Among 16 crystals that contain titanium, we seek a crystal whose Drude plasma energy equals 2.17 eV to within 0.20 eV. Candidates are calculated one after the other with PBE, using GPAW 26.7.0.

For each candidate, the table below gives the Fermi velocity obtained in previous calculations.

```
candidate,mean Fermi velocity (×10⁵ m/s)
Ti2AlCu (P4/mmm),2.96
HfTiC2 (R-3m),5.82
TiTaB2 (R-3m),6.51
TiTaGe2 (P4/mmm),3.95
TiOs (CsCl type),7.40
TiTaGe2 (R-3m),3.98
ZrTiC2 (P4/mmm),5.01
TiNbC2 (P4/mmm),6.22
TiAl2W (I4/mmm),4.28
TiMoGe (R3m),2.97
TiCrC (R3m),2.29
TiMoC (P3m1),1.97
TiTe2 (CdI2 type),4.04
TiTaC2 (R-3m),6.62
TiWC (P3m1),2.19
TiAl (P4/mmm),3.64
```

Within crystals that contain titanium, those with a higher Fermi velocity have in earlier results mostly shown a higher Drude plasma energy. The next candidate is chosen with this in mind. For TiTaGe2 (R-3m), the first candidate, the calculation gives 4.12 eV. Too high a result calls for a lower Fermi velocity. The candidate TiMoC, at 1.97 ×10⁵ m/s, gives 2.15 eV. With 2.15 eV, TiMoC satisfies the target, and the search is complete after two runs.